Which of 12 crystals of three elements has a band gap of 1.6 eV, within 0.1 eV? We calculate the band gap one candidate at a time with B3LYP in VASP 6.6.1. Before these calculations, PBE+D3(BJ) relaxes all crystal structures.

The table below lists the mean atomic mass of each candidate, which is already known.

```
candidate        mean atomic mass (u)
MgGeO3 (P4mm)                    29.0
Sb4Se3S3 (P2/m)                  82.0
Mo2Se3S (P-3m1)                  76.8
SnPbO2 (I-4m2)                   89.5
MoSeS (P-6m2)                    69.0
MgHgCl4 (P-4m2)                  61.1
Ge2SeS3 (Cm)                     53.4
In2TeSe (Cm)                    109.1
MgTiO3 (P4mm)                    24.0
HfTiS4 (P-3m1)                   59.1
Bi2TeSe2 (R-3m)                 140.7
GeSeS (Ima2)                     61.2
```

Among crystals of three elements, a higher mean atomic mass mostly goes with a smaller band gap, according to earlier results. The search uses this to pick candidates.

We start with MgTiO3, which gives 4.9 eV. We are above the target and move to a higher mean atomic mass: In2TeSe, at 109.1 u, yields 1.1 eV. The linear estimate through the last two points is a mean atomic mass of 97.9 u. The nearest candidate still open is SnPbO2, with 89.5 u. The result is 1.6 eV. This crystal meets the criterion, and the search closes.